**Which of the crystals of space group Pm meets the shear modulus target**

Target: a shear modulus of 5.34 GPa, within 0.80 GPa, among 10 crystals of space group Pm. Calculations run one candidate at a time, with PET-OMAD-S in UPET.

Earlier calculations give the volume per atom of every candidate:

<table>
<tr><th>candidate</th><th>volume per atom (Å³)</th></tr>
<tr><td>Pb3C</td><td>28.9</td></tr>
<tr><td>Li2YSbTe3Se</td><td>26.3</td></tr>
<tr><td>Al2In2SbAsP2</td><td>25.5</td></tr>
<tr><td>Zn3HgTeSe2S</td><td>24.4</td></tr>
<tr><td>Zn7CdTeSe3S4</td><td>22.1</td></tr>
<tr><td>AlIn5B2P8</td><td>20.8</td></tr>
<tr><td>La3Lu4ScS12</td><td>22.9</td></tr>
<tr><td>In4As3P</td><td>27.5</td></tr>
<tr><td>Sc4Al3GaN8</td><td>10.0</td></tr>
<tr><td>Al4Ga4SbAs7</td><td>23.5</td></tr>
</table>

For crystals of space group Pm, earlier calculations found a lower shear modulus mostly where the volume per atom is larger. The next candidate is picked on that basis.

A first calculation for La3Lu4ScS12 gives 17.26 GPa. Since the value is too high, Zn3HgTeSe2S is tried next for its larger volume per atom of 24.4 Å³. It gives 21.59 GPa. Contrary to the rule of thumb, Zn3HgTeSe2S moved away from the target, so the volume per atom is not all that matters. The search continues. Since the value is too high, Li2YSbTe3Se is tried next for its larger volume per atom of 26.3 Å³. It gives 19.35 GPa. The value lies above the target. A larger volume per atom is called for, and In4As3P, at 27.5 Å³, gives 25.61 GPa. For In4As3P the value moved away from the target, against the rule of thumb. The volume per atom alone does not decide, and the search continues. Since the value is too high, Pb3C is tried next for its larger volume per atom of 28.9 Å³. It gives 5.11 GPa. That matches the target of 5.34 GPa within the tolerance. Search done after five runs.